The question addressed by these LDA calculations in Quantum ESPRESSO 7.5 is at which biaxial strain in the (001) plane the mean nearest-neighbour distance of Cs2ZnS2 (Ibam) equals 2.7506 Å, within a tolerance of 0.0007 Å. Runs can be performed at 0, +1.5, +3 and +4.5 %, and at no settings in between.

At 0 %, the first calculation gives a value of 2.7593 Å. The opening run sat at one end of the available settings, and the value it produced was too high. The remaining candidates all lie on one side, so +1.5 % comes next. Its result is 2.7560 Å. A linear estimate from the last two results places the target near +4.0 %, so the next run is at +4.5 %, the closest available setting. It yields 2.7482 Å. A straight line through the last two runs reaches the target at about +3.6 %. The nearest available setting is +3 %, which gives 2.7519 Å. Both neighbouring settings, +3 % and +4.5 %, miss the tolerance, although the target of 2.7506 Å lies between their results. The search therefore reports +3 % as the closest, with 2.7519 Å. Interpolating linearly between the two results gives an estimate of about +3.5 %.